**The band gap of Si (diamond) as a function of the biaxial strain in the (110) plane**

The task is to find the biaxial strain in the (110) plane that brings the band gap of Si (diamond) to 0.820 eV, within 0.020 eV. Each run is a calculation with G0W0@PBE in ABINIT. The geometries were not relaxed with the same method. They had been relaxed with PBEsol in advance. Calculations are available only at the following settings: 0, +1.2, +2.4 and +3.6 %.

At 0 %, the starting point, the value is 1.132 eV. The value from the first run is too high. That run used the outermost setting, so nothing lies further in that direction. We therefore turn to +1.2 %, and obtain 1.022 eV.

A straight line through the two latest results suggests about +3.4 %. Since +3.6 % is the nearest setting, we run there. It gives 0.807 eV. The target of 0.820 eV is thus met. The search required three runs.

The runs described so far are gathered in the table below, in their original order.

| strain (%) | band gap (eV) |
|---|---|
| 0 | 1.132 |
| 1.2 | 1.022 |
| 3.6 | 0.807 |